We seek the share of C replaced by Ge at which C (diamond) has a mean nearest-neighbour distance of 1.998 Å (tolerance 0.050 Å). The mean nearest-neighbour distance is calculated with PBE, using Quantum ESPRESSO. The available settings are 0, 37.5, 50, 87.5 and 100 %. Runs cannot be performed anywhere else.

At 0 % the result is 1.546 Å. Since the first run was already at an end of the range and came out too low, all remaining settings lie on one side. 50 % is next and gives 1.994 Å. This is within the tolerance of the target, so the search ends here.